**The pressure required for a chosen band gap in Ba4Zr3TiO12 (P4/mmm)**

The band gap of Ba4Zr3TiO12 (P4/mmm) depends on the pressure. We seek the setting that gives 2.934 eV, within 0.006 eV, using calculations with HSE03 in VASP. The crystal structures used here had previously been relaxed with r2SCAN. The admissible settings for a run are 0, 2, 4, 6 and 8 GPa. No other values can be treated.

Starting at 6 GPa, we obtain 3.025 eV. The value exceeds the target, but one run does not tell us which way to proceed. We therefore try 4 GPa, which gives 2.995 eV. From a linear estimate based on the last two runs, the target should be reached at about −0.1 GPa. The run at 0 GPa, the nearest possible setting, gives 2.935 eV. The result is within the tolerance, so the target of 2.934 eV is met and no further runs are needed.